# Selecting films that contain indium by their surface energy

We sought the crystal among 15 films that contain indium whose surface energy is 0.40 J/m², within 0.04 J/m². The surface energy was calculated for one candidate at a time with PBE in VASP.

Earlier calculations provide the mean nearest-neighbour distance for every candidate. These values are given in the following table.

```
candidate,crystal structure,film,mean nearest-neighbour distance (Å)
In3AsP2(100),I-4m2,4.3 Å,2.53
Sc4InN5(100),I4/m,3.6 Å,2.12
In3AsPN(010),Cm,6.1 Å,2.31
NbInO4(001),P2/c,5.2 Å,1.92
GdInN2(11-20),R-3m,3.5 Å,2.16
InAuSn(110),I4mm,7.0 Å,2.90
AlInSbAs(110),P222_1,4.4 Å,2.55
InCuO2(11-20),P3m1,7.0 Å,1.99
AlGaIn2N4(11-20),P3m1,6.7 Å,1.94
In2AuSn2(001),C2/m,19.1 Å,2.98
GaIn5As6(010),Cm,19.4 Å,2.60
InN(110),zinc blende,10.7 Å,2.15
InSb(010),Pmmn,12.2 Å,2.98
GaIn4Sb3As2(11-20),R3m,9.0 Å,2.70
MgIn3(111),Cu3Au type,5.4 Å,3.22
```

Earlier results for films that contain indium show that those with a larger mean nearest-neighbour distance mostly have a lower surface energy. This trend guides the choice of candidates. NbInO4(001) was calculated first and gave a surface energy of 0.96 J/m². Since the value was above the target, we chose a crystal with a larger mean nearest-neighbour distance. The choice was In3AsP2(100), at 2.53 Å, which gave 0.42 J/m². It is therefore the crystal that was looked for. The search required two runs.